### Choosing among arsenic-doped crystals by change in volume per atom

The task is to find, among 15 arsenic-doped crystals, a crystal whose change in volume per atom is 0.659 %. A deviation of 0.100 % is allowed. The calculations use PET-OMat-S+D3(BJ) in UPET, one crystal after another. Start with what is known. Earlier calculations give the following distances to the site's neighbours for the candidates.

| candidate | crystal structure | defect | mean distance to neighbours (Å) |
|---|---|---|---|
| Mo2TeSe3 | P3m1 | As-doped, cell of 24 atoms | 2.575 |
| SiGe7 | P3m1 | As-doped, cell of 72 atoms | 2.488 |
| Sn4Se7S | P3m1 | As-doped, cell of 36 atoms | 2.724 |
| Te | P3_221 | As-doped, +1% biaxial strain in the (0001) plane, cell of 27 atoms | 2.771 |
| In4TeSeS2 | R3m | As-doped, cell of 32 atoms | 2.605 |
| Se | P3_121 | As-doped, +3% biaxial strain in the (0001) plane, cell of 27 atoms | 2.476 |
| Al2SeS | P-6m2 | As-doped, cell of 72 atoms | 2.416 |
| WMo2Se3S3 | Cm | As-doped, cell of 27 atoms | 2.568 |
| Li2O | Pnma | As-doped, cell of 48 atoms | 2.321 |
| Ga2TeSe | P6_3mc | As-doped, cell of 32 atoms | 2.469 |
| ScSbTeSe2 | R3m | As-doped, cell of 35 atoms | 2.605 |
| WTeS | P-3m1 | As-doped, −2.25% biaxial strain in the (0001) plane, cell of 24 atoms | 2.583 |
| In2SeS | P-6m2 | As-doped, cell of 32 atoms | 2.603 |
| GaCuTeS | I2_12_12_1 | As-doped, cell of 32 atoms | 2.379 |
| TiSnS4 | P-3m1 | As-doped, −1.2% biaxial strain in the (0001) plane, cell of 24 atoms | 2.592 |

Among arsenic-doped crystals, a larger distance to the site's neighbours mostly goes with a smaller change in volume per atom. This is known from earlier results, and it guides our choice.

1. The search begins with As-doped WTeS, which gives -0.524 %.
2. The value is below the target. The next candidate should have a smaller distance to the site's neighbours. We take As-doped WMo2Se3S3, whose distance to the site's neighbours is 2.568 Å. The result is -0.586 %.
3. For As-doped WMo2Se3S3 the value moved the wrong way. The rule of thumb fails here. The distance to the site's neighbours alone does not decide the result. We continue. We are too low. A crystal with a smaller distance to the site's neighbours should help. As-doped SiGe7 has 2.488 Å and gives 0.051 %.
4. The last two results define a straight line. On it, the target falls at a distance to the site's neighbours of about 2.412 Å. As-doped Al2SeS comes closest, with 2.416 Å, and gives 0.340 %.
5. By a linear estimate, the target needs a distance to the site's neighbours of about 2.337 Å. The nearest crystal left is As-doped Li2O, with 2.321 Å. Its value is 8.846 %.
6. Fit a straight line to the last two results. The target then lies at a distance to the site's neighbours of roughly 2.412 Å. So we take As-doped GaCuTeS, whose distance to the site's neighbours is 2.379 Å. It gives 0.691 %.

This crystal meets the target of 0.659 %. We stop after six runs.